Which of 10 crystals of space group P3m1 that contain nitrogen has an elastic constant C13 of 91.8 GPa, to within 7.0 GPa? To answer this, the elastic constant C13 is calculated with PET-OMat-S in UPET for one candidate at a time. For each candidate, the formation energy has been determined in earlier calculations. These values are collected below.

| candidate | formation energy (eV/atom) |
|---|---|
| Sc3Ga5N8 | -0.9030 |
| HfCdSbN | -0.0117 |
| HfTaNb4N6 | -1.0666 |
| B4PN3 | -0.6501 |
| Ga2InAsN2 | -0.0915 |
| AlGa4BN6 | -0.6030 |
| AlIn2N3 | -0.3580 |
| Al5Ga5C6N2 | -0.0531 |
| Hf2CrCN2 | -1.1451 |
| TiVMoN3 | -1.0026 |

Among crystals of space group P3m1 that contain nitrogen, a higher formation energy has in earlier results mostly gone together with a lower elastic constant C13. The search draws on this tendency. For B4PN3, the first candidate, the calculation yields 127.6 GPa. The result lies above the target. A candidate with a higher formation energy is therefore selected, namely AlIn2N3, at -0.3580 eV/atom, and its calculation yields 74.3 GPa. Being too low, this value points to a crystal with a lower formation energy. AlGa4BN6, with -0.6030 eV/atom, is calculated next and gives 93.5 GPa. This crystal thus satisfies the criterion, and the search ends here.